Which biaxial strain in the (001) plane gives CaO (rock salt) a density of 3.123 g/cm³, within 0.008 g/cm³? Calculations with PBE, carried out in GPAW, settle this. The accessible settings are limited to 0, +1.2, +2.4 and +3.6 %.

The search begins at 0 %, which yields 3.288 g/cm³.

The value so far is too high. It is known that stretching a crystal usually lowers its density. The next run therefore uses +2.4 %, which gives 3.176 g/cm³.

A linear estimate from the last two results points to about +3.5 %. The closest setting that can be used is +3.6 %. It yields 3.122 g/cm³.

This meets the target of 3.123 g/cm³ within the tolerance. Three runs were needed in total.